# Pressure and the density of BaSrZr2O6 (Imm2)

Calculations with rigid-ion Morse in LAMMPS 22 Jul 2025 show at which pressure the density of BaSrZr2O6 (Imm2) comes to 5.899 g/cm³, within 0.020 g/cm³. The calculations can be done at 0, 4, 8 and 16 GPa only.

First, a run at 16 GPa. It gives 6.244 g/cm³. The value so far is too high. It is known that pressure raises the density. The next run therefore used 4 GPa and gave 5.893 g/cm³. The result lies within the tolerance. No further runs are needed. The runs suggest, by interpolation, that 5.899 g/cm³ is reached exactly at about 4.21 GPa.